Which of the crystals of space group P-43m has the required minimum direct gap

Given 12 crystals of space group P-43m, we look for one whose minimum direct gap equals 3.3 eV within 0.2 eV, calculating candidates one by one with PBE0 in VASP 6.6.1. The geometries used here come from an earlier relaxation with PBEsol.

The table lists the known mean atomic mass of every candidate.

```
candidate  mean atomic mass (u)
Sc3GaN4                      33
Zr3TiO8                      37
VCu3Se4                      70
Sr4GeBr4                     83
GaIn3As4                     89
TaCu3Se4                     86
Ga3InN4                      48
Cu4BrN                       58
VCu3S4                       46
Zr3SiO8                      36
GaAl3N4                      26
Ga3InSb4                    101
```

Among crystals of space group P-43m, a higher mean atomic mass mostly goes with a smaller minimum direct gap, according to earlier results. The search uses this rule.

The first run concerns GaIn3As4 and gives 1.3 eV. This is too low, so a crystal with a lower mean atomic mass is tried next: Cu4BrN, whose mean atomic mass is 58 u. It gives 2.8 eV. A straight line through the last two results puts the target at a mean atomic mass of about 48 u. Of the remaining candidates, Ga3InN4 comes nearest (48 u). It gives 2.9 eV. The result is below target, so a lower mean atomic mass is called for. Zr3TiO8 has 37 u and comes out at 5.9 eV. The line through the two most recent results reaches the target near a mean atomic mass of 47 u. We take VCu3S4 (46 u) and obtain 3.2 eV. The condition is satisfied, and the search is complete after five runs.